Our goal is to find, among 10 crystals of space group I-42d, a crystal with a density of 6.514 g/cm³, to within 0.200 g/cm³. The density is calculated with r2SCAN+D3(BJ) in the unnamed plane-wave code, one candidate at a time.

The table below gives the mean atomic mass of each candidate, which we know in advance.

\begin{tabular}{lr}
\hline
candidate & mean atomic mass (u) \\
\hline
In2GeTe & 107.47 \\
Tl2GeTe & 152.25 \\
Lu2GeTe & 137.54 \\
ZnCN2 & 26.35 \\
HfGe2N4 & 54.25 \\
CdSnP2 & 73.27 \\
GaCuSe2 & 72.80 \\
GaAlP2 & 39.66 \\
SiO2 & 20.03 \\
CuInS2 & 60.62 \\
\hline
\end{tabular}

For crystals of space group I-42d, earlier results suggest that a higher mean atomic mass mostly goes with a higher density. That tells us which candidate to try.

1. Our first choice is CuInS2, and we get 4.822 g/cm³.
2. With the value below the target, In2GeTe is tried next for its higher mean atomic mass of 107.47 u. The result is 5.533 g/cm³.
3. This is below the target. The next crystal is Lu2GeTe, whose mean atomic mass of 137.54 u is higher. It gives 6.532 g/cm³.

This is the one, so we stop the search here.